To determine which of 11 point defects in crystals that contain tellurium has a change in volume per atom of 4.489 % (tolerance 0.200 %), successive SevenNet-l3i5 calculations were performed in SevenNet, one candidate at a time.

The table below gives the distance to the site's neighbours of every candidate as known from previous calculations.

<table>
<tr><th>candidate</th><th>crystal structure</th><th>defect</th><th>mean distance to neighbours (Å)</th></tr>
<tr><td>Zn4CdTeS4</td><td>R3m</td><td>8.33% Ga</td><td>2.3741</td></tr>
<tr><td>In3CuAs2Te2</td><td>P-4m2</td><td>Mn-doped, cell of 32 atoms</td><td>2.7154</td></tr>
<tr><td>Zn4TeSe3</td><td>P-43m</td><td>P-doped, cell of 32 atoms</td><td>2.3284</td></tr>
<tr><td>Mg4TeS3</td><td>P3m1</td><td>I-doped, cell of 32 atoms</td><td>2.8693</td></tr>
<tr><td>Cr5Te8</td><td>P-3m1</td><td>20% V</td><td>2.8090</td></tr>
<tr><td>Zn2AlCuTe4</td><td>I-42m</td><td>Sn-doped, cell of 40 atoms</td><td>2.8651</td></tr>
<tr><td>Hg5Te3Se2</td><td>R3m</td><td>Ga-doped, cell of 30 atoms</td><td>2.7033</td></tr>
<tr><td>ZnCd2TeSe2</td><td>P3m1</td><td>25% Bi</td><td>2.9651</td></tr>
<tr><td>KLiTe</td><td>P4/nmm</td><td>Cd-doped, +1.5% biaxial strain in the (001) plane, cell of 24 atoms</td><td>2.9097</td></tr>
<tr><td>Zn3Hg3TeSe5</td><td>P3m1</td><td>20% Bi</td><td>2.9088</td></tr>
<tr><td>Hg8Te7Se</td><td>Pmm2</td><td>6.25% Al</td><td>2.6962</td></tr>
</table>

Among point defects in crystals that contain tellurium, earlier results show that a larger distance to the site's neighbours generally goes with a larger change in volume per atom. This trend guided the choice of candidates. We began with Hg8Te7Se with 6.25% Al, for which the change in volume per atom was calculated to be −0.712 %. The result lies below the target. The next candidate, ZnCd2TeSe2 with 25% Bi, has a larger distance to the site's neighbours (2.9651 Å) and gave 4.505 %. This crystal thus satisfies the target of 4.489 % and concludes the search.